**On the choice of pressure that gives NaSr2OsS6 (Fm-3m) a desired lattice parameter a**

For NaSr2OsS6 (Fm-3m), the aim is to find the pressure at which the lattice parameter a comes to 9.509 Å within 0.010 Å. Calculations with PBEsol, carried out in VASP, settle the matter. It should be kept in mind that the available settings are restricted to 0, 1.5, 3 and 6 GPa, and no calculation can be performed between or beyond them.

The first run, at 0 GPa, gives 9.594 Å.

It is known that pressure usually shortens the lattice parameters. With the current value too high, this fixes the side on which the search must continue, and the run with 1.5 GPa returned 9.513 Å. That is close enough to 9.509 Å, so no further run is needed.